**GaAs (zinc blende): pressure required for a target change in volume per atom**

For GaAs (zinc blende), the pressure giving a change in volume per atom of −2.6 % within 0.3 % is sought by calculation (PBEsol, GPAW 26.7.0). The calculations can be done at 2, 4, 6 and 8 GPa and at no other settings.

The first calculation, at 4 GPa, yields −4.9 %. With the value too low and only one run so far, the next run is at 6 GPa. It gives −6.9 %. The last two runs, joined by a straight line, put the target near 1.7 GPa. At 2 GPa, the nearest setting, the result is −2.6 %. That meets the target −2.6 % within tolerance. Search stopped after three runs.